The question is this. Which of 11 crystals of 5 elements has a band gap of 0.94 eV, within 0.10 eV? The band gap is calculated for one candidate at a time, with G0W0@PBE in VASP. The geometries were not relaxed with the same method. They had been relaxed with PBEsol in advance.

Below, the candidates appear with their known mean atomic mass.

```
candidate,structure,mean atomic mass (u)
ScTaSiGeO8,I-4m2,37.88
YScAlInN4,Pmm2,41.46
KLaHfTiO6,Pm,50.04
LiHfTiBiO6,R3,53.83
KNaAlGaTe4,I222,83.65
BaSrZrTiO6,Pmm2,46.00
BaMgHfTiO6,F-43m,48.40
AlGa3SbAs2P,Pm,67.34
AlIn4SbAs2P2,C2,81.98
BaSrHfTiO6,F-43m,54.73
CsCaHfNbO6,F-43m,54.04
```

We draw on earlier results for crystals of 5 elements. In these, a higher mean atomic mass usually comes with a smaller band gap. The search is guided accordingly. A first calculation, for KLaHfTiO6, gives a band gap of 4.10 eV. The value is too high. A higher mean atomic mass is called for, so AlIn4SbAs2P2 comes next (81.98 u). The result is 0.92 eV. With this result the target is met. The search ends here.